The task is to find, among 12 crystals of space group I-4m2, one whose formation energy is -0.305 eV/atom to within 0.020 eV/atom. Each candidate is calculated in turn with r2SCAN in the unnamed plane-wave code. We already know the mean atomic mass of all candidates:

<table>
<tr><th>candidate</th><th>mean atomic mass (u)</th></tr>
<tr><td>Al2In3Sb5</td><td>100.7</td></tr>
<tr><td>CuPtTeS</td><td>104.6</td></tr>
<tr><td>K5BaSrSb3</td><td>78.6</td></tr>
<tr><td>Ga3In2As5</td><td>81.3</td></tr>
<tr><td>VRuN</td><td>55.3</td></tr>
<tr><td>GaIn2SbAs2</td><td>95.2</td></tr>
<tr><td>AlGa4Sb5</td><td>91.5</td></tr>
<tr><td>Cd5TeSe2S2</td><td>91.2</td></tr>
<tr><td>Ti2SiGeO8</td><td>27.0</td></tr>
<tr><td>NbAl2Ru</td><td>62.0</td></tr>
<tr><td>GaIn2As2P</td><td>80.0</td></tr>
<tr><td>LaGeSn</td><td>110.1</td></tr>
</table>

We can be guided by a trend seen before in crystals of space group I-4m2: those with a higher mean atomic mass mostly have a higher formation energy.

The first candidate is Cd5TeSe2S2, and its formation energy comes out as -0.732 eV/atom.

Too low. We therefore choose CuPtTeS, whose mean atomic mass is higher (104.6 u), and find -0.044 eV/atom.

The linear estimate from the last two results is a mean atomic mass of about 99.5 u. We take Al2In3Sb5, whose mean atomic mass of 100.7 u is nearest, and obtain -0.238 eV/atom.

Too high. We therefore choose GaIn2SbAs2, whose mean atomic mass is lower (95.2 u), and find -0.303 eV/atom.

We can stop here, since GaIn2SbAs2 gives -0.303 eV/atom, close enough to the target of -0.305 eV/atom.